Question: which of 14 crystals of space group P4/mmm has a volume per atom of 15.859 Å³, within 0.600 Å³? The volume per atom is calculated for one candidate at a time with LDA in CP2K 2026.2. Already available for all candidates is the mean atomic mass, shown below.

\begin{tabular}{lr}
\hline
candidate & mean atomic mass (u) \\
\hline
NiMo & 77.32 \\
CoNi3Sn8 & 98.72 \\
CdHgTeSe & 129.89 \\
Mg2ZnCuO4 & 30.19 \\
CoNiSn2 & 88.76 \\
MgPb3O4 & 88.74 \\
SnPb3Te3S & 144.40 \\
Mg6ZnSn & 41.24 \\
CuScO2 & 35.12 \\
InAgO2 & 63.67 \\
GaAgO2 & 52.40 \\
ZrCrN2 & 42.81 \\
AlAgO2 & 41.71 \\
GeSnTeSe & 99.48 \\
\hline
\end{tabular}

Guided by earlier results for crystals of space group P4/mmm, where a higher mean atomic mass mostly came with a larger volume per atom, the search picks candidates accordingly.

InAgO2 was calculated first and gives 13.816 Å³. The value is below target. A higher mean atomic mass should help, so NiMo (mean atomic mass 77.32 u) was run next and gives 12.439 Å³. The result for NiMo moved away from the target, against the rule of thumb, so mean atomic mass is not all that counts. The search continues. Next, CoNi3Sn8, picked for its higher mean atomic mass of 98.72 u because the last value was too low. It returns 18.974 Å³. A straight line through the last two results puts the target at a mean atomic mass of about 88.52 u. Of the remaining candidates, MgPb3O4 comes nearest (88.74 u), and it gives 15.858 Å³. That matches the target of 15.859 Å³, and the search ends after four runs.